For SnSiO4 (Pc), the strain normal to the plane is to be brought to 0.45 % within 0.09 % by choosing the biaxial strain in the (001) plane. Runs use PBEsol in SIESTA 5.4.2. Calculations are limited to -2, -1, +1 and +2 %.

Starting at -2 %, the value comes out at 0.98 %.

The value so far is too high. Since a crystal that is stretched in a plane usually gets thinner across it, the next setting is +1 %, on the side this points to. It gives -0.47 %.

The last two runs, joined by a straight line, point to about -0.9 %. The run is made at -1 %, the nearest setting, and gives 0.48 %.

That is within the tolerance, so the search ends here.

Each run is listed below in the order it was done.

| strain (%) | normal strain (%) |
|---|---|
| -2 | 0.98 |
| 1 | -0.47 |
| -1 | 0.48 |